The aim was to find the share of In replaced by Al that brings the lattice parameter a of GaInAs2 (P3m1) to 4.09 Å, within a tolerance of 0.01 Å, on the basis of PBE calculations carried out in the unnamed code. Runs can be carried out only at 0, 25, 50, 75 and 100 %, with no intermediate settings.

The first run, at 0 %, gives 4.21 Å. With the first run placed at one end of the range of settings and its result too high, all remaining candidates lie on a single side. Among them, 50 % comes next, and it gives 4.12 Å. The linear estimate based on the last two runs is about 67 %, and the closest setting that can be used, 75 %, gives 4.08 Å. The result lies close enough to 4.09 Å to fall within the tolerance, and no further runs are needed.